# Finding a target lattice parameter a for NiRuSi2 (P4/mmm) by varying the pressure

Our question is simple to state: what pressure brings the lattice parameter a of NiRuSi2 (P4/mmm) to 2.9030 Å, to within 0.0010 Å? Calculations with PBEsol in VASP will tell us. Runs are available at 0, 1.5, 3 and 6 GPa and at no other settings.

To begin, we try 0 GPa. The result is 2.9090 Å. A value that is too high can be corrected with some basic physics: pressure usually shortens the lattice parameters. So we move to 3 GPa. This gives 2.8969 Å.

A linear estimate from the last two runs points to about 1.5 GPa. The nearest setting available is 1.5 GPa, and there the result is 2.9028 Å. That result is close enough to 2.9030 Å, and we can stop.